Setting the mean nearest-neighbour distance of HfC (rock salt) by variation of biaxial strain in the (110) plane

The aim is to find the biaxial strain in the (110) plane that brings the mean nearest-neighbour distance of HfC (rock salt) to 2.2558 Å, within a tolerance of 0.0040 Å. The calculations are carried out with MACE-MPA-0 in MACE. The accessible settings are limited to -3, -1.5, 0, +1.5 and +3 %, and the answer is therefore confined to these values.

The series began at 0 %, with a result of 2.3253 Å. It is known that stretching a crystal usually moves its atoms apart. As the present value is too high, the search moved to -3 %, which gave 2.2556 Å. This result falls within the accepted tolerance around the target of 2.2558 Å. No further setting was tested. Interpolation between the runs places exactly 2.2558 Å near -2.99 %.